Selecting from crystals that contain silicon by maximum zone-centre phonon frequency without LO shift

This search looks through 10 crystals that contain silicon for a maximum zone-centre phonon frequency without LO shift of 807.53 cm⁻¹, within 20.00 cm⁻¹. I ran MACE-MPA-0 calculations in MACE 0.3.16 for one candidate after another.

The mean nearest-neighbour distance of each candidate is known from earlier calculations and is listed below.

| candidate | structure | mean nearest-neighbour distance (Å) |
|---|---|---|
| SiGe | Ama2 | 2.386 |
| PtSiGe | I-4m2 | 2.610 |
| SnSiO4 | P6_3mc | 1.670 |
| Hf2SiGeO8 | I-4 | 1.801 |
| HfCo6Si6 | P6/mmm | 2.363 |
| PtIr3Si2Ge2 | Amm2 | 2.507 |
| Ni3Pd2Pt3Si4 | Pm | 2.349 |
| Co2NiRuSi8 | Cm | 2.330 |
| Ba6SiSnO10 | I-42m | 2.205 |
| Si7GeC8 | R3m | 1.905 |

I guide the choice by a trend seen in earlier results for crystals that contain silicon: those with a larger mean nearest-neighbour distance mostly have a lower maximum zone-centre phonon frequency without LO shift. Starting candidate: Si7GeC8, result 861.16 cm⁻¹. The result is above the target. Next came Ba6SiSnO10, with a larger mean nearest-neighbour distance of 2.205 Å, which gave 819.01 cm⁻¹. With this result inside the tolerance, I have found the crystal, after two runs.